At which biaxial strain in the (0001) plane does the volume per atom of VCr2AlO6 (R3) come to 9.61 Å³? The tolerance is 0.02 Å³. Runs are done with PBE in the unnamed plane-wave code. The choice is limited to -2, -1, 0, +1 and +2 %. Runs at other settings are not possible.

The first run is at +1 %. It gives 9.83 Å³. Current value: too high. Since stretching a crystal usually gives it more volume, the search moves toward 0 %. The run at 0 % gives 9.73 Å³.

The last two points on a straight line give about −1.2 % for the target. The run goes to −1 %, the nearest option, and gives 9.62 Å³. This is within the tolerance. The search ends here.